Screening crystals that contain aluminium for a target formation energy

The task here is to pick out, from 11 crystals that contain aluminium, one with a formation energy of −0.83 eV/atom to within 0.04 eV/atom. The formation energy is calculated one crystal after another, using PBEsol in VASP 6.6.1.

Earlier calculations give the volume per atom of every candidate, listed below.

| candidate | structure | volume per atom (Å³) |
|---|---|---|
| Al7Sb3P4 | R3m | 24.0 |
| SrZrAl2O6 | Imm2 | 10.3 |
| Al3Cu | P4/mmm | 14.7 |
| AlInB2Sb4 | P222 | 20.6 |
| Al5Si | C2/m | 15.8 |
| AlInSbP | R3m | 27.2 |
| Li5AlAgSn | R3m | 16.6 |
| Al4Ni3Pt | Pm | 12.6 |
| Al4CoNiRh2 | P4/mmm | 12.4 |
| ScAl3Ga2N6 | C2/m | 9.2 |
| Zn3Al5 | P2/m | 15.6 |

Earlier results for crystals that contain aluminium show that those with a larger volume per atom mostly have a higher formation energy as well. That guides which candidate to try.

Starting with Li5AlAgSn, the calculated formation energy is −0.26 eV/atom. Too high. Going to a smaller volume per atom, I picked Al4Ni3Pt (12.6 Å³), which gives −0.69 eV/atom. A straight line through the last two results puts the target at a volume per atom of about 11.3 Å³. Among the remaining candidates, SrZrAl2O6 comes nearest, at 10.3 Å³. It gives −3.18 eV/atom. The last two results, joined by a straight line, point to a volume per atom of about 12.5 Å³. Among the candidates left, Al4CoNiRh2 is nearest, with 12.4 Å³, and gives −0.83 eV/atom. That is the one. Finished after four runs.